### Ta5NbSb2 (P-4m2): finding the biaxial strain in the (001) plane that gives a chosen in-plane stress

For Ta5NbSb2 (P-4m2), the in-plane stress depends on the biaxial strain in the (001) plane. Runs with PBE in VASP 6.6.1 are used to find where it equals -4.2 GPa, within 0.8 GPa. Calculations can be run only at the settings -2, -1, +1 and +2 %.

A first calculation at +2 % gives 7.3 GPa.

The value so far is too high. It is known that more stretching needs more tensile stress. The next setting is therefore -1 %, on the side this points to. It gives -4.1 GPa.

This lies within the tolerance. The search ends here.